# Control of strain normal to the plane in Lu2AsPO8 (I-4m2) by biaxial strain in the (100) plane

Using VASP at the PBEsol level, we search for the biaxial strain in the (100) plane at which Lu2AsPO8 (I-4m2) attains a strain normal to the plane of 0.82 %, to within 0.09 %. No settings other than -1.6, -0.8, +0.8 and +1.6 % were included in the calculations.

A first run is performed at +0.8 % and gives −0.42 %. The result to date is too low. It is established that a crystal that is stretched in a plane usually gets thinner across it, so the search continues with −0.8 %, for which a value of 0.43 % is obtained. A linear estimate based on the last two runs places the target near −1.53 %. The closest setting available is −1.6 %, which yields 0.88 %. The target is reproduced within the tolerance, and the search terminates at this point.